Share of In replaced by Al needed for a given band gap in ScInN2 (Cm)

The question here is at which share of In replaced by Al the band gap of ScInN2 (Cm) reaches 1.726 eV, within 0.030 eV. It is answered with r2SCAN calculations in VASP. For this question the available runs cover 0, 33.3, 66.7 and 100 % only.

At 0 %, the starting point, the calculation yields 1.877 eV. Too high at the extreme setting, so the next run moves inward. At 33.3 % the result is 1.800 eV. Taking a straight line through the previous two runs, the target falls at about 65 %, and the closest setting that can be used, 66.7 %, produces 1.672 eV. Between the neighbouring settings 33.3 % and 66.7 % the result passes the target of 1.726 eV, but neither of them lands within the tolerance. The best available is 66.7 %, which gives 1.672 eV, and a straight line drawn between the two results meets the target at about 53 %.